# Which pressure gives ScNiSb (half-Heusler) the wanted volume per atom

For ScNiSb (half-Heusler), the pressure giving a volume per atom of 17.99 Å³ within 0.07 Å³ is sought by calculation (PBEsol, VASP 6.6.1). Only the following settings are open for runs: 0, 2.5, 5, 7.5 and 10 GPa.

Initial setting 10 GPa. Result: 17.02 Å³.

Value too low at this point. Because pressure lowers the volume per atom, the correction points toward 7.5 GPa. Run at 7.5 GPa: 17.30 Å³.

A straight line through the last two runs reaches the target at about 1.3 GPa. Nearest available setting 2.5 GPa: 17.95 Å³.

Search complete after three runs: 2.5 GPa, with 17.95 Å³.

Below is a list of each run from first to last.

| pressure (GPa) | volume per atom (Å³) |
|---|---|
| 10 | 17.02 |
| 7.5 | 17.30 |
| 2.5 | 17.95 |